The task is to identify which of 11 crystals that contain germanium has a volume per atom of 11.107 Å³, within 0.700 Å³. The volume per atom is calculated for one candidate at a time with PET-OMat-S in UPET 0.3.1. For all candidates, the mean atomic mass is available in advance, as given in the following table.

<table>
<tr><th>candidate</th><th>structure</th><th>mean atomic mass (u)</th></tr>
<tr><td>Mn3Ge</td><td>Fm-3m</td><td>59.4</td></tr>
<tr><td>GaGe2SbTe5</td><td>Cm</td><td>108.3</td></tr>
<tr><td>GeC</td><td>I-4m2</td><td>42.3</td></tr>
<tr><td>CaCu2Ge2</td><td>I4/mmm</td><td>62.5</td></tr>
<tr><td>GeFe2O4</td><td>spinel</td><td>35.5</td></tr>
<tr><td>Ti4Co7Ge6</td><td>Im-3m</td><td>61.2</td></tr>
<tr><td>Co4Si3Ge</td><td>Pm</td><td>49.1</td></tr>
<tr><td>Ge6SnTe6Se</td><td>Cm</td><td>99.9</td></tr>
<tr><td>ZrSiGe2</td><td>R3m</td><td>66.1</td></tr>
<tr><td>NiRuGe2</td><td>Heusler</td><td>76.3</td></tr>
<tr><td>SiGe2C</td><td>Pmm2</td><td>46.3</td></tr>
</table>

Within crystals that contain germanium, earlier results show a larger volume per atom for most of those with a higher mean atomic mass. This serves as a guide in choosing among the candidates.

The search begins with SiGe2C. Its volume per atom is calculated as 17.054 Å³. With the result too high, a candidate with a lower mean atomic mass is selected, namely GeFe2O4 at 35.5 u. It yields 11.055 Å³. After two runs, GeFe2O4 is found to meet the target, with 11.055 Å³.